For ScGa3N4 (P-6m2), I determine with PET-OMat-S calculations in UPET 0.3.1 the pressure at which the lattice parameter a comes to 3.4573 Å within 0.0010 Å. The settings available to me were 0, 1.5, 3, 4.5 and 6 GPa, and I have no results in between.

My first run, at 0 GPa, gives 3.4829 Å. At this point my result was too high. It is known that pressure usually shortens the lattice parameters, so the next setting I chose was 1.5 GPa, and it yielded 3.4754 Å.

The last two runs, joined by a straight line, put the target at roughly 5.1 GPa. At 4.5 GPa, the nearest available setting, I find 3.4605 Å. I continue in the same direction to 6 GPa, as the previous step was too short. It gives 3.4532 Å. No setting met the target. The target of 3.4573 Å lies between the results for 4.5 GPa and 6 GPa, which are neighbouring settings, but neither result is within the tolerance. The closest is 4.5 GPa, with 3.4605 Å. A linear interpolation between the two suggests the target would be reached at about 5.2 GPa.